**Selecting a crystal from crystals of three elements by its degree of spin polarisation near the Fermi level**

In this section I try to find which of 9 crystals of three elements has a degree of spin polarisation near the Fermi level of 19.69 % to within 3.00 %, calculating the degree of spin polarisation near the Fermi level of one candidate after another with LDA in the unnamed code.

Earlier calculations provide the volume per atom of all the candidates, and these values are collected in the following table.

| candidate | structure | volume per atom (Å³) |
|---|---|---|
| TaVO4 | Cmmm | 10.56 |
| BiFeO3 | R3c | 10.91 |
| NbVO4 | Cmmm | 10.47 |
| Fe5Co4Pd | P4/mmm | 11.03 |
| MnPtGe | P6_3/mmc | 13.89 |
| Co5NiPd2 | P3m1 | 11.23 |
| TiGaO3 | R3c | 9.88 |
| V3Fe3Co2 | P-4m2 | 10.93 |
| Fe5Co4Ni | P4/mmm | 10.57 |

Since earlier results for crystals of three elements show that a larger volume per atom generally comes with a lower degree of spin polarisation near the Fermi level, this was used as a guide in the search.

1. I started with Co5NiPd2, and its degree of spin polarisation near the Fermi level comes out as 54.10 %.
2. As this is too high, a crystal with a larger volume per atom was needed, so MnPtGe (volume per atom of 13.89 Å³) came next and gave 18.33 %.

This value is sufficiently close to the target, so this crystal is the one the search was aiming for.